# Reaching a chosen formation energy in Zn5CdO6 (P3m1) by adjusting the share of O replaced by S

This work finds, by LDA calculations with CP2K 2026.2, the share of O replaced by S for which the formation energy of Zn5CdO6 (P3m1) equals −1.120 eV/atom to within 0.030 eV/atom. We considered exclusively the values 0, 33.3, 50, 83.3 and 100 %.

Starting from 100 %, the result is −0.877 eV/atom. Starting from the outermost setting produced a result that was too high. This leaves one side of the range, and 83.3 % is tried next, giving −0.914 eV/atom. The last step went the right way but not far enough, so 50 % is next. It gives −1.102 eV/atom. This value is within the tolerance, and the search stops here after three runs.